**Uniaxial stress of Li3FeN2 (Ibam) as a function of strain along [010] under uniaxial stress**

Goal: find the strain along [010] under uniaxial stress at which the uniaxial stress of Li3FeN2 (Ibam) reaches 5.0 GPa, within 0.5 GPa. Calculations with PET-OMat-S in UPET are used to answer this. Only -2.4, -1.2, +1.2 and +2.4 % are available as settings for the runs.

Run 1, at -1.2 %, comes out at -2.6 GPa.

Because more stretching needs more tensile stress, a value that is too low means stepping toward +1.2 %. Result: 2.5 GPa.

From the last two runs, a linear estimate gives roughly +2.4 %. The closest setting that can be run is +2.4 %, and it yields 4.9 GPa.

Close enough to 5.0 GPa. Done after three runs.